Locating the share of Ta replaced by V that yields a desired lattice parameter c for TaB (Cmcm)

The aim is a lattice parameter c of 4.3782 Å (tolerance 0.0200 Å) for TaB (Cmcm), to be reached by varying the share of Ta replaced by V. Calculations use PBEsol in VASP 6.6.1. Only the settings 0, 25, 50, 75 and 100 % are admissible for the calculations.

We start at 100 % and obtain 4.2627 Å.

The opening run at the edge of the range produced a value that is too low. With one side excluded, the search continues at 50 %, which yields 4.4653 Å.

Drawing a straight line through the last two results points to about 71 %. The run at 75 %, closest to this, gives 4.3727 Å.

This value falls inside the tolerance, which concludes the search.

The complete sequence of runs is given in the table below.

| share replaced (%) | c (Å) |
|---|---|
| 100 | 4.2627 |
| 50 | 4.4653 |
| 75 | 4.3727 |